**Selecting from crystals that contain nitrogen by electronic permittivity**

Aim of this series: pick out, from 11 crystals that contain nitrogen, a crystal with an electronic permittivity of 7.5 within 0.2, calculating one candidate at a time with PBEsol in the unnamed code.

Earlier calculations had given the band gap for every candidate. These values are listed below.

| candidate | band gap (eV) |
|---|---|
| SiGe4SnN8 (R3m) | 1.506 |
| ZnCdC2N4 (R-3m) | 2.147 |
| ScInN2 (Pmmn) | 1.734 |
| Sc3AlInN5 (R3m) | 0.837 |
| ZnGa2GeN4 (I-42m) | 1.629 |
| Y2CN2O2 (P-3m1) | 3.906 |
| BN (zinc blende) | 4.298 |
| ScAl2InN4 (P3m1) | 1.558 |
| Ge3N4 (P6_3/m) | 2.087 |
| Zr2HfSi3N8 (P1) | 2.504 |
| ScBN2 (Pmc2_1) | 1.240 |

Guide for the choice: in earlier results for crystals that contain nitrogen, those with a larger band gap mostly had a lower electronic permittivity.

A first calculation on Ge3N4 gave an electronic permittivity of 5.2. The last result was below the target. Next was Sc3AlInN5, chosen for its smaller band gap of 0.837 eV, and it gave 9.0. Linear estimate from the last two results: target at a band gap of about 1.330 eV. Closest remaining candidate was ScBN2 (1.240 eV). Result: 7.4. The value fell within the tolerance, so the search ended with this crystal.